Search among crystals of space group P-3m1 that contain silver by Debye temperature

A Debye temperature of 314 K, within 7 K, is the target for a search among 14 crystals of space group P-3m1 that contain silver. Each candidate is calculated in turn with PET-OMat-S in UPET. For each candidate, the volume per atom has been obtained in earlier calculations. The values are as follows.

| candidate | volume per atom (Å³) |
|---|---|
| CuAgSb2 | 22.16 |
| Ag2Au3Pd4Sn3 | 18.11 |
| NiAgSb2 | 20.89 |
| Cu4AgS4 | 17.18 |
| AlCu2Ag | 14.26 |
| Co6Ag | 11.91 |
| CrAgTe2 | 24.06 |
| AgPtSn2 | 22.66 |
| CoAgSn2 | 20.32 |
| AgAuSn2 | 24.12 |
| NiCu2Ag | 13.13 |
| CeAg2As2 | 22.26 |
| SrAg2S2 | 22.65 |
| Al6Co3AgPt2 | 13.49 |

For crystals of space group P-3m1 that contain silver, earlier results indicate that the Debye temperature is mostly lower where the volume per atom is larger. Candidates are chosen accordingly. For CeAg2As2, the first candidate, a Debye temperature of 243 K is obtained. With the result too low, Ag2Au3Pd4Sn3 is calculated next, as its volume per atom of 18.11 Å³ is smaller. The value obtained is 127 K. Contrary to the rule of thumb, the value for Ag2Au3Pd4Sn3 lies further from the target. The volume per atom is therefore not the only factor, and the search goes on. A smaller volume per atom is sought because the last value is too low. The candidate Co6Ag (11.91 Å³) is taken and gives 397 K. A straight line through the last two results puts the target at a volume per atom of about 13.82 Å³. Of the remaining candidates, Al6Co3AgPt2 comes nearest (13.49 Å³) and gives 314 K. This result is close enough to 314 K, and the crystal is taken as the one sought. In total, four runs were made.